A search by elastic constant C44 among crystals of space group R3m

Which of these 14 crystals of space group R3m has an elastic constant C44 of 15 GPa, within 1 GPa? Each candidate is calculated in turn, with rev-vdW-DF2 in CP2K. We start from known values. Earlier calculations give the following formation energy for the candidates:

| candidate | formation energy (eV/atom) |
|---|---|
| Sb2Te2S | -0.19 |
| ZnCd3Se3S | -0.65 |
| ScGe2SbTe5 | -0.42 |
| Ge4Se3S | -0.35 |
| ScGeBiTe4 | -0.56 |
| WSeS | -0.77 |
| AlGaSbAs | -0.24 |
| GeSnTeSe | -0.33 |
| Ge4SeS3 | -0.40 |
| Al2TeSe | -0.60 |
| Al2TeC | 0.01 |
| ScSbTeSe2 | -0.94 |
| LiCSN | -0.42 |
| GeSb2Se4 | -0.25 |

For crystals of space group R3m, a higher formation energy mostly goes with a higher elastic constant C44. We use this to pick the next candidate.

1. The first candidate is Al2TeC. Its elastic constant C44 comes out at 23 GPa.
2. The result is above the target. So the next pick is Sb2Te2S, with a lower formation energy of -0.19 eV/atom. It gives 38 GPa.
3. The result for Sb2Te2S moved away from the target. This goes against the rule of thumb. So the formation energy is not all that counts. The search goes on. Since the result is too high, the next candidate has a lower formation energy. This is WSeS, with -0.77 eV/atom. Its result: 15 GPa.

This meets the target: WSeS, with 15 GPa. It took three runs.